**Searching crystals with the zinc-blende structure for a given bulk modulus**

Among 10 crystals with the zinc-blende structure, I looked for one with a bulk modulus of 52.58 GPa, give or take 3.00 GPa. Each candidate was calculated separately with PBE in CP2K 2026.2.

For each candidate, the mean nearest-neighbour distance is already available from earlier calculations:

| candidate | mean nearest-neighbour distance (Å) |
|---|---|
| YN | 2.2882 |
| SiPb | 2.7361 |
| HgS | 2.5999 |
| YP | 2.7234 |
| SiGe | 2.4304 |
| BP | 1.9697 |
| CdO | 2.2353 |
| CuCl | 2.3652 |
| ZnSe | 2.4909 |
| AlP | 2.3853 |

Among crystals with the zinc-blende structure, the earlier data show mean nearest-neighbour distance and bulk modulus mostly moving in opposite directions: a larger mean nearest-neighbour distance usually means a lower bulk modulus. The choice of candidates follows that. The first candidate is CdO, and its bulk modulus comes out at 91.56 GPa. Too high. Moving to a larger mean nearest-neighbour distance, the next candidate is SiGe (2.4304 Å), which gives 73.56 GPa. The linear estimate from the last two results is a mean nearest-neighbour distance of about 2.6578 Å. HgS comes closest among those left, with 2.5999 Å, and gives 50.71 GPa. HgS comes out at 50.71 GPa, which is close enough to 52.58 GPa. The search took three runs.